# On the biaxial strain in the (0001) plane at which Cd2PbSe2S (P-3m1) attains a set density

Sought: the biaxial strain in the (0001) plane at which the density of Cd2PbSe2S (P-3m1) reaches 7.000 g/cm³, within 0.010 g/cm³. This is answered by calculations with PET-MAD-S 1.6 in UPET 0.3.1. Calculations are possible at 0, +1.2, +2.4 and +3.6 % and at no other setting.

The first run is made at 0 %. Result: 7.178 g/cm³. So far the result is too high. It is known that stretching a crystal usually lowers its density. The next setting was therefore +1.2 %, which gave 7.089 g/cm³.

A straight line through the last two runs reaches the target at about +2.4 %. The nearest available setting, +2.4 %, gives 7.002 g/cm³. With this, the target of 7.000 g/cm³ is matched within the tolerance. The search ends here.